At which biaxial strain in the (001) plane does the density of Ga2SbAs (P-4m2) come to 5.22 g/cm³, within 0.01 g/cm³? Runs with MACE-MPA-0 in MACE were made to find out. The set of settings was fixed in advance at -2.4, -1.2, 0, +1.2 and +2.4 %, so runs could be made at these values only.

The run at -2.4 % came first and gave 5.35 g/cm³. With the value so far too high, the search moved to the side indicated by the physics, because stretching a crystal usually lowers its density. The run at -1.2 % gave 5.28 g/cm³. The last two runs, joined by a straight line, met the target near -0.2 %. The next run used 0 %, as near as was available, and gave 5.22 g/cm³. The result fell within the tolerance, and no further runs were needed.

The runs were made in the following order.

| strain (%) | density (g/cm³) |
|---|---|
| -2.4 | 5.35 |
| -1.2 | 5.28 |
| 0 | 5.22 |